Adjustment of the maximum gap near the Fermi level of SiO2 (C2) by variation of the share of Si replaced by Sb

This page records a search for the share of Si replaced by Sb that gives SiO2 (C2) a maximum gap near the Fermi level of 6.10 eV, within 0.10 eV. All runs were made with LDA in SIESTA 5.4.2. The calculations were done on structures that had previously been relaxed with PBEsol. The runs are restricted to 0, 5, 12.5 and 25 %.

First, 25 % is tried. This gives 3.48 eV. Too low a value was returned by the first run, made at an extreme setting. This left settings on a single side, of which 12.5 % was taken next. It gave 3.53 eV. The search is continued in the same direction, to 0 %. This gives 6.05 eV. Since the tolerance is satisfied, the search stops at this point, after three runs.